# Screening of crystals of space group P4/mmm that contain lead for a target shear modulus

Among 10 crystals of space group P4/mmm that contain lead, a crystal with a shear modulus of 15 GPa (tolerance 3 GPa) is sought. Candidates are calculated one after the other with PBEsol using VASP. Earlier calculations have given the mean nearest-neighbour distance for every candidate. These values are collected below.

| candidate | mean nearest-neighbour distance (Å) |
|---|---|
| SrSn2PbO6 | 2.200 |
| SrHf2PbO6 | 2.216 |
| BaHf2PbO6 | 2.231 |
| LaPd2Pb | 3.035 |
| Ba2SnPbO6 | 2.256 |
| CaPbBi2 | 3.431 |
| Pb4TeSe2S | 2.998 |
| CaHf2PbO6 | 2.208 |
| Ba2TiPbO6 | 2.182 |
| LiPb | 3.041 |

Earlier results for crystals of space group P4/mmm that contain lead show that a larger mean nearest-neighbour distance mostly goes with a lower shear modulus. This is used to guide the choice of candidates.

For LaPd2Pb, the first candidate, a shear modulus of 20 GPa is calculated. The value exceeds the target. Next, LiPb is chosen for its larger mean nearest-neighbour distance (3.041 Å), and 15 GPa is obtained. This is the crystal that was sought, and the search ends after two runs.